The search covers 10 crystals of four elements, of which one with a formation energy of −1.62 eV/atom, to within 0.06 eV/atom, is required. Each candidate is calculated individually with PBE in VASP 6.6.1. Previous calculations supply the following values of the mean nearest-neighbour distance for the candidates.

```
candidate           mean nearest-neighbour distance (Å)
Al2Ga2PN3 (Pmm2)                                 1.9898
Sn2Te2SeS (C2/m)                                 2.7852
MnZn2CdO4 (P3m1)                                 2.0329
Hf2SiGeO8 (R3m)                                  1.7299
CaZnCr4S8 (F-43m)                                2.4152
K2MgSnO4 (F-43m)                                 2.3545
SrCu2PbSe4 (Ama2)                                2.5832
TiFePdSi2 (I-4m2)                                2.4219
Al2Ga2Sb3As (Amm2)                               2.5787
SiGe2Sn3O12 (P2)                                 1.7842
```

Earlier results for crystals of four elements show that those with a larger mean nearest-neighbour distance mostly have a higher formation energy, and this guides the choice of candidates.

The search begins with SrCu2PbSe4, whose formation energy is calculated to be −0.64 eV/atom. Since the value exceeds the target, the next candidate should have a smaller mean nearest-neighbour distance. The choice falls on MnZn2CdO4 (2.0329 Å), which gives −1.27 eV/atom. This result is too high, so a crystal with a smaller mean nearest-neighbour distance is taken next: SiGe2Sn3O12, with a mean nearest-neighbour distance of 1.7842 Å. It gives −1.66 eV/atom. The result matches the target of −1.62 eV/atom, so this crystal is the one sought.